The share of W replaced by Nb at which the mean nearest-neighbour distance of WTe2 (single layer) reaches 2.762 Å, within 0.004 Å, was determined by calculations with PET-MAD-S 1.6 in UPET. The settings at which runs are possible are limited to 0, 25, 50, 75 and 100 %.

First, a run at 100 % was made, giving 2.814 Å. Since the first run already used an extreme setting and its value came out too high, the search could only continue in one direction. The next run was made at 75 %, which gave 2.764 Å. The target of 2.762 Å is met within the tolerance, so no further runs were needed.